Target: a phonon-limited hole mobility at 300 K in the strained plane of 425.0 cm²/(V s) for GaAs (zinc blende), within 20.0 cm²/(V s). Setting: biaxial strain in the (110) plane. Method: r2SCAN in VASP. The mobility also draws on other calculations: HSE06 bands from VASP, and GGA electron–phonon couplings from Quantum ESPRESSO. For this, the options are -1, 0, +1 and +2 %, with nothing outside that list.

The search opens with a run at +2 %. The result is 313.5 cm²/(V s). Run one used an extreme setting, and its value was too low. That leaves settings on one side only, and +1 % comes next, giving 323.2 cm²/(V s). Right direction, but still short of the target. The next run is further along, at 0 %, and gives 412.3 cm²/(V s). That falls within tolerance, which finishes the search in three runs.